The target is a Debye temperature of 387.00 K with a tolerance of 10.00 K, among 12 crystals of three elements. Calculations use PBEsol in Quantum ESPRESSO, one candidate at a time.

From earlier calculations, the candidates have the following mean nearest-neighbour distances:

```json
[
  {"candidate": "Al3Sb2As", "structure": "P3m1", "mean nearest-neighbour distance (Å)": 2.5678},
  {"candidate": "Cu2HgI4", "structure": "I-42m", "mean nearest-neighbour distance (Å)": 2.6117},
  {"candidate": "La4P3Se", "structure": "Pm-3m", "mean nearest-neighbour distance (Å)": 2.9922},
  {"candidate": "BaSr3O4", "structure": "Pm-3m", "mean nearest-neighbour distance (Å)": 2.6197},
  {"candidate": "GaBAs2", "structure": "I-42d", "mean nearest-neighbour distance (Å)": 2.1834},
  {"candidate": "Al4As3P", "structure": "R3m", "mean nearest-neighbour distance (Å)": 2.4222},
  {"candidate": "Cu2SiO3", "structure": "Cmc2_1", "mean nearest-neighbour distance (Å)": 1.7101},
  {"candidate": "SrGeO3", "structure": "cubic perovskite", "mean nearest-neighbour distance (Å)": 2.0574},
  {"candidate": "LiInSe2", "structure": "R-3m", "mean nearest-neighbour distance (Å)": 2.7560},
  {"candidate": "ScGaN2", "structure": "R3m", "mean nearest-neighbour distance (Å)": 1.9880},
  {"candidate": "TiCoSb", "structure": "half-Heusler", "mean nearest-neighbour distance (Å)": 2.5187},
  {"candidate": "ZnCO3", "structure": "R-3c", "mean nearest-neighbour distance (Å)": 1.4534}
]
```

In earlier results on crystals of three elements, the Debye temperature was mostly lower for those with a larger mean nearest-neighbour distance. This trend guides the choice.

1. We begin with TiCoSb. Its Debye temperature comes out as 426.06 K.
2. The last result is above the target, so BaSr3O4 follows, whose mean nearest-neighbour distance of 2.6197 Å is larger. It yields 392.72 K.

That matches the target of 387.00 K, and the search among the crystals stops here.